**Search over share of As replaced by Sb for a target volume per atom of Al4GaAs3P2 (Imm2)**

For Al4GaAs3P2 (Imm2), the question is which share of As replaced by Sb gives a volume per atom of 24.0 Å³ within 0.2 Å³. Each run is a PBEsol calculation in VASP. The entries for this crystal cover 0, 16.7, 66.7, 83.3 and 100 % and no other settings.

First run: 83.3 %, giving 24.8 Å³.

The value is above the target. With one point the direction is unknown, so the next run is at 100 %, giving 25.4 Å³.

The last two results, joined by a straight line, point to about 61 %. At 66.7 %, the nearest setting, the result is 24.1 Å³.

This satisfies the tolerance. No more settings are tried.